Adjusting the thickness of a film with (110) faces to set the band gap of InN (zinc blende)

For InN (zinc blende), we searched for the thickness of a film with (110) faces yielding a band gap of 0.640 eV within 0.040 eV, with each run calculated at the LDA level in VASP 6.6.1. The crystal structures used in these calculations had previously been relaxed at the PBEsol level. Runs can be carried out only at 3.5, 7.1, 10.6 and 14.1 Å, with no intermediate settings.

The first run, at 10.6 Å, gives 0.411 eV. This is too low, and since a single run does not show which direction to take, a second run was made at 14.1 Å, giving 0.302 eV. The last step went in the wrong direction, so the next run was made on the other side, at 3.5 Å, giving 1.149 eV. With the target bracketed by the runs at 3.5 Å and 10.6 Å, the intermediate setting 7.1 Å was tried next and yields 0.619 eV. This agrees with the target of 0.640 eV within the tolerance, and the search therefore ends here.